At which biaxial strain in the (001) plane does the density of ZnSnSb2 (I-42d) come to 5.780 g/cm³, within 0.010 g/cm³? This is determined from PBEsol calculations carried out in VASP. The set of settings at which runs are possible is limited to -1.2, 0, +1.2 and +2.4 %.

The first run, at 0 %, gives 5.713 g/cm³. The current value is too low. It is known that stretching a crystal usually lowers its density. The search therefore moves to -1.2 %, which yields 5.782 g/cm³. The target, 5.780 g/cm³, is thus reached within the tolerance after two runs.